This part of the report searches 11 crystals that contain silicon for one with a mean nearest-neighbour distance of 2.5403 Å, within 0.0100 Å, and the mean nearest-neighbour distance of each candidate is calculated in turn with PET-OMat-S in UPET. For each candidate, the mean atomic mass is already known, as shown in the table below.

| candidate | mean atomic mass (u) |
|---|---|
| Co2PdPt3Si3 (Amm2) | 99.3 |
| VReSi4 (C2/m) | 58.2 |
| NiMoSi2 (Pmn2_1) | 52.7 |
| Ca2SiO4 (I4/mmm) | 24.6 |
| Si2GeP4 (P2_1/m) | 36.1 |
| Ti4Ni2WMoSi8 (Cm) | 50.8 |
| Si3Sn2 (Cm) | 64.3 |
| V2CoNi2Si4 (P3m1) | 43.4 |
| HfV3Si8 (Amm2) | 46.3 |
| Si3Ge2 (R3m) | 45.9 |
| ZrTa7Si8 (Amm2) | 98.9 |

For crystals that contain silicon, earlier results indicate that a higher mean atomic mass usually goes together with a larger mean nearest-neighbour distance. This helped in deciding which candidate to try.

The first candidate is HfV3Si8, whose mean nearest-neighbour distance comes out as 2.4692 Å. This is too low, so the next candidate should have a higher mean atomic mass: VReSi4, with a mean atomic mass of 58.2 u, which gives 2.5453 Å. This is close enough to the target of 2.5403 Å, so this crystal is the one that was sought, found after two runs.